**Biaxial strain in the (0001) plane required for a target elastic constant C11 in Zr2SN2 (P-3m1)**

At which biaxial strain in the (0001) plane does the elastic constant C11 of Zr2SN2 (P-3m1) come to 288 GPa, to within 4 GPa? Calculations with PBEsol in Quantum ESPRESSO are used to find out. Only the settings -1.5, 0, +1.5 and +3 % can be run.

The first run, at -1.5 %, gives 315 GPa.

Because the first run was made at an end setting and gave a value above the target, the search can continue on one side only. The next run uses 0 % and gives 288 GPa. This meets the target of 288 GPa within the tolerance, and the search stops here.